Calculations with PBE+D3(BJ) in VASP are used to determine the strain along [010] under uniaxial stress at which the effective hole mass of Si2GeN4 (P2_1/m) equals 1.094 mₑ, within 0.003 mₑ. The crystal structures had been relaxed beforehand with PBEsol. Runs can be performed at -1, 0, +1 and +2 %, and at no other setting.

Run 1 is made at 0 % and gives 1.141 mₑ. The value is too high. One run does not indicate the direction, so a second run follows at -1 %, giving 1.206 mₑ. A straight line through the last two runs reaches the target at about +0.7 %. The nearest available setting is +1 %, which gives 1.103 mₑ. Not far enough yet, though in the right direction. At +2 %, further along, the result is 1.095 mₑ. The result agrees with the target of 1.094 mₑ within the tolerance, so no further runs were made.